Sought: one of 10 crystals of three elements with a maximum instantaneous d-shell moment of 1.337 μB, within 0.040 μB. Candidates are calculated one at a time with PBEsol+DMFT in w2dynamics 1.1.5 on the bands of Quantum ESPRESSO 7.5. The structures used here were relaxed with r2SCAN in advance. The calculations assume a paramagnet at 600 K. The table gives the maximum lasting d-shell moment of every candidate from earlier calculations.

```
candidate              max. lasting moment of a d shell (μB)
Co6NiRh (Pmm2)                                         0.852
BaNbO3 (P6_3/mmc)                                      0.219
Ba2MoO4 (I4/mmm)                                       1.017
Al4FeOs (Pmc2_1)                                       0.485
BaNi3O4 (Cmmm)                                         1.849
NiPdSi4 (P4/mmm)                                       0.049
Ni3Cu3Sn2 (Pm)                                         0.067
CuSnO3 (R-3)                                           0.932
AlCuPd2 (Heusler)                                      0.019
MgNiSb (half-Heusler)                                  0.057
```

Among crystals of three elements, those with a larger maximum lasting d-shell moment have mostly had a larger maximum instantaneous d-shell moment in earlier results, and the search uses this.

1. BaNbO3 is calculated first and gives 1.458 μB.
2. Too high. Next is a crystal with a smaller maximum lasting d-shell moment: MgNiSb, at 0.057 μB. It gives 0.903 μB.
3. The last two results, joined by a straight line, suggest a maximum lasting d-shell moment of about 0.184 μB. The nearest candidate still available is Ni3Cu3Sn2 at 0.067 μB. It gives 0.956 μB.

The three runs ended without a result for 1.337 μB. No untried candidate has a maximum lasting d-shell moment between 0.067 μB and 0.219 μB, the range in which the results and the search rule place the wanted crystal. The closest was BaNbO3, with 1.458 μB.